Which of these 10 point defects in crystals that contain tin has a change in volume per atom of −1.6 %, to within 0.4 %? We find out by calculating candidates one after another with MS2 in GPAW. Here is the distance to the site's neighbours of each candidate, taken from earlier calculations:

\begin{tabular}{lrrr}
\hline
candidate & crystal structure & defect & mean distance to neighbours (Å) \\
\hline
SnPb3S4 & P4/mmm & 25\% Bi & 3.05 \\
Si2GeSn & Pmm2 & 25\% B, +1.5\% biaxial strain in the (001) plane & 2.16 \\
NbSnS2 & P6\_3/mmc & 25\% O & 2.21 \\
YSn3 & Cu3Au type & 25\% Hf & 3.21 \\
SnS2 & Fd-3m & 25\% Cu & 2.40 \\
GeSn & zinc blende & 25\% In & 2.62 \\
SnC & P6\_3mc & 25\% B & 2.26 \\
Si3Ge4Sn & Amm2 & 25\% Sb, +2.4\% biaxial strain in the (001) plane & 2.67 \\
Si4Ge7Sn & P3m1 & 25\% P & 2.48 \\
Si3Sn & P2/m & 16.7\% P & 2.47 \\
\hline
\end{tabular}

Earlier work on point defects in crystals that contain tin gives a useful rule of thumb: larger distance to the site's neighbours, mostly larger change in volume per atom. That is what steers the next pick. The first candidate is Si4Ge7Sn with 25% P, and its change in volume per atom comes out at −0.5 %. Too high. Next is SnS2 with 25% Cu, whose distance to the site's neighbours is smaller at 2.40 Å, and it gives −5.7 %. A linear estimate from the last two points lands at about 2.46 Å for distance to the site's neighbours. The closest remaining candidate is Si3Sn with 16.7% P (2.47 Å), which gives −1.7 %. The search is done, since this crystal is the match. Total: three runs.